This report tracks a search: we vary the biaxial strain in the (0001) plane for ZnS (wurtzite) until its minimum direct gap reaches 3.397 eV within 0.009 eV, calculating with HSE06@PBE in GPAW. Before these calculations, PBEsol relaxes all crystal structures. At present the workflow accepts just the settings 0, +0.75, +1.5 and +2.25 %.

We begin with a run at 0 %, which gives 3.489 eV. At the outermost setting the first run gives a value that is too high. The remaining candidates all lie on one side, and the next run, with +1.5 %, gives 3.402 eV. The result matches 3.397 eV within the tolerance, and the search stops after two runs.